This search looks for the biaxial strain in the (001) plane that gives Sr3ZrTi2O9 (Cmmm) a density of 5.283 g/cm³, to within 0.008 g/cm³. Each run is a MACE-MPA-0+D3(BJ) calculation in MACE 0.3.16. Runs can be made at -2.25, -1.5, -0.75 and 0 % only.

The first run is made at 0 %. The result is 5.113 g/cm³. The last result was too low. In general, stretching a crystal usually lowers its density. This led to -1.5 % as the next setting, with a result of 5.224 g/cm³. The last two runs define a straight line. It meets the target at about -2.30 %. The next run is at -2.25 %, the nearest setting. The result is 5.281 g/cm³. This is close enough to the target. The search took three runs in all.